## Which strain along [110] under uniaxial stress puts the density of TaP (I4_1md) where we want it

The question is at which strain along [110] under uniaxial stress the density of TaP (I4_1md) reaches 11.32 g/cm³, within 0.01 g/cm³. I answered it with HSE06 calculations in the unnamed plane-wave code. For this one, runs can be done at -0.8, 0, +0.8 and +1.6 % and nowhere in between.

The run at -0.8 % is the starting point, and it yields 11.34 g/cm³. The value so far is too high. Since stretching a crystal usually lowers its density, the next setting to try is +0.8 %, and that gives 11.24 g/cm³. Since -0.8 % and +0.8 % bracket the target, I tried 0 %, which lies between them. That gives 11.29 g/cm³. Neither -0.8 % nor 0 % is within the tolerance, although the target of 11.32 g/cm³ sits between their results and no setting lies between them. The closest result belongs to -0.8 %: 11.34 g/cm³. A linear estimate places the target at about -0.48 %.